For Na2TeH2O (Pm), at which strain along [010] under uniaxial stress does the volume per atom come to 17.57 Å³ within 0.01 Å³? This is settled by PBEsol calculations in VASP. For reference, the available settings are -3, -2, -1 and 0 %, and no others.

The first run, at 0 %, gives 17.67 Å³.

−2 % was chosen next because stretching a crystal usually gives it more volume and the last value was too high. It comes out at 17.48 Å³.

The last two runs, joined by a straight line, point to roughly −1.1 %. Running at −1 %, the nearest available, gives 17.57 Å³.

This meets the target of 17.57 Å³ to within the tolerance, and the search ends.